In this section I look for the strain along [001] under uniaxial stress that brings the Fermi velocity of NbCrN2 (Pmm2) to 2.653 ×10⁵ m/s, within 0.020 ×10⁵ m/s, with calculations done in SIESTA at the PBE level. Only the settings -1.2, 0, +1.2 and +2.4 % were available for the runs.

The search begins at +2.4 %, where the result is 2.454 ×10⁵ m/s.
A value below the target was obtained in the first run, which used a setting at one end of the range. The search is therefore continued on the one remaining side, with +1.2 %. The result is 2.530 ×10⁵ m/s.
Drawing a straight line through the last two results, the target would be reached at about −0.7 %. The closest setting available is −1.2 %, and it gives 2.680 ×10⁵ m/s.
As the target is somewhere between the results at −1.2 % and +1.2 %, a run at 0 %, between the two, was made next, and the result is 2.605 ×10⁵ m/s.
Neither −1.2 % nor 0 % meets the tolerance, although the target of 2.653 ×10⁵ m/s lies between their results and the two settings are neighbours. The closest result is 2.680 ×10⁵ m/s, from −1.2 %. Drawing a straight line between both results gives about −0.8 % for the target.